## Reaching a wanted density in Ga3In2As5 (Imm2) by adjusting the biaxial strain in the (001) plane

Our aim is to find the biaxial strain in the (001) plane at which Ga3In2As5 (Imm2) has a density of 5.46 g/cm³, within 0.01 g/cm³. To this end we carry out a series of r2SCAN calculations in VASP 6.6.1. The calculations, however, can be carried out only at -2.4, -1.6, -0.8 and 0 %, so any answer has to come from among these settings.

Starting at 0 %, we obtain 5.42 g/cm³. To correct a value that is too low, we use the fact that stretching a crystal usually lowers its density. It points to -0.8 % as the next setting, for which we find 5.46 g/cm³. The result therefore lies close enough to the target of 5.46 g/cm³, and we stop after two runs.